The task is to find which of 10 films with (010) faces has an ionisation energy of 5.333 eV, within 0.100 eV. The ionisation energy is calculated for one candidate at a time, with HSE06@PBE in GPAW 26.7.0. These calculations start from structures relaxed with PBE. The table shows the band gap for each candidate. These values were obtained in earlier calculations.

| candidate | crystal structure | film | band gap (eV) |
|---|---|---|---|
| NaBiS2(010) | Fdd2 | 8.8 Å | 1.7 |
| BaSeS(010) | Cc | 9.8 Å | 2.2 |
| SnS(010) | Pnma | 4.0 Å | 1.8 |
| Ba2LaTaO6(010) | C2/m | 9.2 Å | 3.6 |
| ZnCd3Se2S2(010) | Cm | 10.4 Å | 2.3 |
| Ge3TeSeS(010) | Cm | 4.0 Å | 1.5 |
| MgZnO2(010) | Pmc2_1 | 17.0 Å | 3.7 |
| AlGa3AsP3(010) | Cm | 9.8 Å | 1.7 |
| ZrHfO4(010) | Cmmm | 13.8 Å | 5.4 |
| LaBO3(010) | P2_1/m | 7.7 Å | 6.1 |

Among films with (010) faces, a larger band gap mostly goes with a higher ionisation energy. The search uses this to pick candidates. SnS(010) is calculated first. It gives 5.501 eV. This result is too high. A crystal with a smaller band gap is therefore next. This is Ge3TeSeS(010), with a band gap of 1.5 eV. It gives 5.392 eV. The target of 5.333 eV is reached within the tolerance. This crystal is the answer, found after two runs.